Finding the pressure that gives InTe (rock salt) a chosen maximum zone-centre phonon frequency without LO shift

We look for the pressure that brings the maximum zone-centre phonon frequency without LO shift of InTe (rock salt) to 94.47 cm⁻¹ within 0.60 cm⁻¹, calculating with r2SCAN in GPAW 26.7.0. Within this protocol, a run can be made at each of 0, 0.5, 1 and 2 GPa, and at no setting outside this list.

Run 1 is made at 0 GPa. It gives 82.80 cm⁻¹. The starting setting was the most extreme one available, and the value it produced was too low. It follows that the answer must lie among the settings on one side only. The next step therefore takes 1 GPa, with the result 89.12 cm⁻¹.

The last two runs, joined by a straight line, point to roughly 1.85 GPa. The closest setting that can be used is 2 GPa, and it yields 94.74 cm⁻¹. This value satisfies the tolerance, so the protocol stops at this point.